We search 11 crystals that contain phosphorus for a bulk modulus of 51.36 GPa, within 1.00 GPa, calculating one candidate after another with PBEsol+D3 in SIESTA. Here is the formation energy of each candidate, as found in earlier calculations.

| candidate | structure | formation energy (eV/atom) |
|---|---|---|
| AlTlAsP | R3m | -0.115 |
| In3AsP2 | C222_1 | -0.203 |
| Sr2Au2AsP | P-6m2 | -0.960 |
| P2Te2Se | R-3m | 0.050 |
| Al3SbAsP | P3m1 | -0.318 |
| AsPTe3 | P2/m | 0.058 |
| In3AsP2 | Imm2 | -0.202 |
| SiBPN4 | R3 | -1.098 |
| AgBiPCl | R3m | -0.259 |
| Al3AsP2 | Imm2 | -0.525 |
| MgCdGe2P4 | I-4 | -0.195 |

For crystals that contain phosphorus, earlier results point to a pattern: when the formation energy is higher, the bulk modulus is mostly lower. We choose candidates with that in mind.

The first calculation, for MgCdGe2P4, gives a bulk modulus of 74.75 GPa.

Too high. We move to a higher formation energy and take P2Te2Se, with 0.050 eV/atom, which gives 51.85 GPa.

So this crystal is the one we were looking for.